Finding the biaxial strain in the plane normal to [001] at which InSb (zinc blende) reaches a target volume per atom

Task: find the biaxial strain in the plane normal to [001] that gave InSb (zinc blende) a volume per atom of 32.59 Å³, to within 0.07 Å³. The calculations were done with LDA in the unnamed plane-wave code. Only -3, -2.5, -2, -1.5, -1, -0.5, 0, +0.5, +1.5 and +2 % were open to calculation, so the answer had to be chosen from among these values.

At 0 %, the first calculation gave 33.54 Å³. Given a value that was too high, and given that stretching a crystal usually gives it more volume, the search moved to -2.5 %. The calculation returned 32.76 Å³. A straight line through the last two runs reached the target at about -3.04 %. The nearest available setting was -3 %, which gave 32.59 Å³. This was within the tolerance of the target, and the search ended after three runs.